The search covers 12 zinc-doped crystals. The goal is a maximum gap near the Fermi level within 0.10 eV of 3.35 eV, computed with r2SCAN in the unnamed code for one candidate after another.

From earlier calculations, the candidates have the following distances to the site's neighbours:

```
candidate	crystal structure	defect	mean distance to neighbours (Å)
MgAg2SnTe4	I-42m	Zn-doped, cell of 40 atoms	2.69
AlAgSnTe4	I-4	Zn-doped, cell of 35 atoms	2.66
Sr2TaAlO6	Fm-3m	Zn-doped, cell of 40 atoms	1.99
BP	wurtzite	Zn-doped, cell of 72 atoms	2.18
Ga2HgS4	I-4	Zn-doped, cell of 35 atoms	2.36
AgInTe2	I-42d	Zn-doped, cell of 32 atoms	2.66
AlCuSe2	I-42d	Zn-doped, cell of 40 atoms	2.49
Al2O3	C2/m	Zn-doped, cell of 40 atoms	1.90
Al2Ga4P5N	C2	Zn-doped, cell of 36 atoms	2.07
Cd3Hg2SeS4	I-4m2	Zn-doped, cell of 30 atoms	2.36
AlAg2BS4	I-4	Zn-doped, cell of 40 atoms	2.29
YGaO3	P6_3cm	Zn-doped, cell of 30 atoms	2.03
```

The choice follows a trend from earlier results for zinc-doped crystals: where the distance to the site's neighbours is larger, the maximum gap near the Fermi level is mostly smaller.

Zn-doped Cd3Hg2SeS4 is calculated first and gives 0.52 eV.

The last result is below the target, so Zn-doped Sr2TaAlO6 follows, whose distance to the site's neighbours of 1.99 Å is smaller. It yields 3.87 eV.

The result lies above the target. A crystal with a larger distance to the site's neighbours comes next, Zn-doped Al2Ga4P5N (2.07 Å), and gives 1.14 eV.

A straight line through the two latest results reaches the target at a distance to the site's neighbours near 2.01 Å. Zn-doped YGaO3 has the closest distance to the site's neighbours of the remaining crystals, 2.03 Å, and yields 3.30 eV.

This is the crystal the search was looking for. It took four runs.